Calculations with PBE (unnamed code) were run on one candidate after the other to find which of 12 crystals that contain lead has an effective electron mass of 0.127 mₑ, with a tolerance of 0.020 mₑ. For reference, the table below lists the band gap of all candidates, taken from earlier calculations.

| candidate | band gap (eV) |
|---|---|
| Zn3Hg2PbSe6 (Cm) | 0.995 |
| HfPbO3 (cubic perovskite) | 2.393 |
| Mg2PbSe2S (P-3m1) | 1.088 |
| TaAlPb2O6 (Fm-3m) | 2.744 |
| Sr2HfPbO6 (Fm-3m) | 2.324 |
| ZrSnPb2O6 (P4/mmm) | 2.244 |
| SrSn2PbO6 (Pmm2) | 0.931 |
| Ti2SnPb3O9 (P4/mmm) | 1.798 |
| K2SnPbI6 (P4/mmm) | 0.822 |
| Pb2SO5 (C2/m) | 3.168 |
| CaPb2Cl6 (I4/mmm) | 2.456 |
| Ge2Pb2TeSe3 (Cm) | 0.367 |

Earlier results for crystals that contain lead show that those with a larger band gap mostly have a larger effective electron mass. This trend guided the choice of candidates.

To begin, ZrSnPb2O6 is taken, giving an effective electron mass of 0.302 mₑ. Too high. A crystal with a smaller band gap is chosen, Ti2SnPb3O9 (1.798 eV), and gives 0.737 mₑ. This step, to Ti2SnPb3O9, took the result away from the target despite the rule of thumb, and the band gap is therefore not all that matters. As the value is above the target, K2SnPbI6 is chosen next for its smaller band gap of 0.822 eV, and it gives 0.141 mₑ. Because this result lies within the tolerance, this crystal is the one sought, identified after three runs.